In this exercise, we look for the share of As replaced by P at which AlAsO4 (I-4) has a band gap of 4.19 eV, to within 0.04 eV. The calculations use PBE in GPAW 26.7.0. Keep in mind that runs exist for 0, 25, 50, 75 and 100 % only.

At 50 %, the first calculation gives 4.49 eV.

That is too high. One run does not show which way to go, so the second run is at 100 %. It gives 5.68 eV.

Going this way made things worse. On the other side, at 25 %, the result is 4.30 eV.

The last step went the right way but not far enough, so we go on to 0 %. It gives 4.21 eV.

The result is within the tolerance, and the search is finished after four runs.